You vary the share of In replaced by Pd for In2Au (antifluorite) until its density of states near the Fermi level comes to 0.45 states/eV per atom within 0.04 states/eV per atom. The calculations run in the unnamed code with HSE06. For this task, you pick your runs from 0, 12.5, 50, 87.5 and 100 % and from nothing else.

A first calculation at 50 % gives 0.36 states/eV per atom. The value is below the target. A single run gives no direction, so you try 87.5 % next and get 0.46 states/eV per atom. The run at 87.5 % gives 0.46 states/eV per atom, close enough to 0.45 states/eV per atom. You stop here after two runs. The interpolated setting for exactly 0.45 states/eV per atom is about 83.8 %.